This section searches 14 crystals of space group Pmm2 for one whose effective hole mass is 0.79 mₑ, within 0.04 mₑ. Each candidate is calculated in turn with LDA in CP2K. The table below collects the band gap of the candidates, as found in earlier calculations.

```
candidate   band gap (eV)
Al2GaInSb4          0.481
AlGaB2N4            2.208
MgMnTeSe            1.530
Ga4AsP3             1.284
Al5GaAsP5           1.334
ZnCd2SnO4           0.860
MgHgTeSe            0.365
Al5GaAs5P           1.298
Cd4Te2SeS           0.344
Al4BiSb3            0.996
Ga2B2AsN3           1.086
MgMnSeS             0.745
Zn6Te2SeS3          1.078
Si7Ge               0.461
```

The search is guided by earlier results for crystals of space group Pmm2, in which those with a larger band gap mostly also have a larger effective hole mass.

Starting with Al5GaAs5P, the calculation gives 0.34 mₑ. This is below the target, and MgMnTeSe is chosen next for its larger band gap of 1.530 eV. It yields 0.77 mₑ. This matches the target of 0.79 mₑ, so the search stops with this crystal.